# Selection among crystals of space group Immm by maximum zone-centre phonon frequency without LO shift

We sought, among 10 crystals of space group Immm, one with a maximum zone-centre phonon frequency without LO shift of 370.4 cm⁻¹, within 20.0 cm⁻¹. The maximum zone-centre phonon frequency without LO shift was calculated for one candidate at a time, using SevenNet-l3i5 in SevenNet.

Below, the candidates are listed together with their volume per atom, taken from earlier calculations.

| candidate | volume per atom (Å³) |
|---|---|
| GaSnF5 | 16.316 |
| GaSnBr5 | 35.307 |
| ZrTi2V2N5 | 9.686 |
| HfMo3O8 | 12.337 |
| Mg4ZnO5 | 9.754 |
| NaLi2F3 | 10.103 |
| GaSnCl5 | 29.372 |
| TiNbSi2 | 15.454 |
| Mg5Zn2Se7 | 20.511 |
| Ti3TaO8 | 11.102 |

In earlier results for crystals of space group Immm, those with a larger volume per atom were mostly found to have a lower maximum zone-centre phonon frequency without LO shift, and the candidates were selected accordingly. For Mg4ZnO5, the first candidate, the calculated maximum zone-centre phonon frequency without LO shift is 582.8 cm⁻¹. Next, Mg5Zn2Se7 was chosen for its larger volume per atom of 20.511 Å³, since the previous value was too high. It yields 247.6 cm⁻¹. From the last two results, a straight line meets the target at a volume per atom of roughly 16.570 Å³. Among those left, GaSnF5 is nearest with 16.316 Å³, and its result is 508.6 cm⁻¹. With the results in hand and the search rule applied, the wanted crystal is expected to have a volume per atom between 16.316 Å³ and 20.511 Å³. Among the candidates not yet tried, none lies in that range, and the search therefore ends here. The closest value was found for Mg5Zn2Se7, namely 247.6 cm⁻¹.